This section looks for the pressure that brings the volume per atom of Zr2Hf3N5 (R-3m) to 11.077 Å³ within 0.020 Å³. Each run is a PBEsol calculation in VASP 6.6.1. Runs can only be done at the following settings: 0, 4, 8 and 12 GPa.

The first setting is 0 GPa, which gives 11.524 Å³. The result so far is too high. Since pressure lowers the volume per atom, the next run uses 8 GPa, which gives 11.217 Å³.

A straight line through the last two runs reaches the target at about 11.6 GPa. The nearest setting available is 12 GPa, which gives 11.079 Å³. At 12 GPa the value is 11.079 Å³, which is close enough to 11.077 Å³. This took three runs.